Finding the biaxial strain in the (001) plane at which FeNi2Pt (Pmmm) reaches a target density

For FeNi2Pt (Pmmm), the aim is to find the biaxial strain in the (001) plane at which the density comes to 13.03 g/cm³, within 0.02 g/cm³, using EAM calculations in LAMMPS. Within this work, runs are possible at -0.8, 0, +0.8 and +1.6 % and at no other settings.

The first run, at 0 %, gives 13.25 g/cm³. It is known that stretching a crystal usually lowers its density. With the present value too high, the next run therefore uses +0.8 %, which yields 13.14 g/cm³. Drawing a straight line through the last two results puts the target at about +1.60 %, so the next run is at +1.6 %, the nearest setting available. It gives 13.02 g/cm³. Here the tolerance is met, and the search stops after three runs in total.